It was to be determined at which pressure the mean nearest-neighbour distance of AlGaIn2P4 (R3m) comes to 2.383 Å within 0.001 Å. Calculations were performed with CP2K at the LDA level. For this search, computations are limited to the settings 0, 1, 2 and 3 GPa.

The starting point was 0 GPa, for which 2.401 Å was found. A value that is too high has been obtained up to this point. Since pressure usually brings the atoms closer together, the setting 1 GPa is selected next, and the result is 2.392 Å. A straight line through the last two runs reaches the target at about 2.0 GPa. The nearest available setting, 2 GPa, was used next and gave 2.383 Å. The target of 2.383 Å is thus met within the tolerance, and the search is ended after three runs.